### Setting the density of BeGa2O4 (P2_1/m) by way of the share of Ga replaced by Al

We look for the share of Ga replaced by Al that brings the density of BeGa2O4 (P2_1/m) to 3.6 g/cm³ (tolerance 0.1 g/cm³), calculating with MACE-MPA-0 in MACE 0.3.16. The choice is limited to 0, 25, 50, 75 and 100 %. Settings in between can't be run.

A first run at 25 % comes out at 4.0 g/cm³. The value is above the target. To see which way the setting acts, we try 0 % and get 4.3 g/cm³. Drawing a straight line through the last two results gives roughly 58 %. The nearest setting we can use is 50 %, and it gives 3.6 g/cm³. Close enough to the target of 3.6 g/cm³. The search ends after three runs.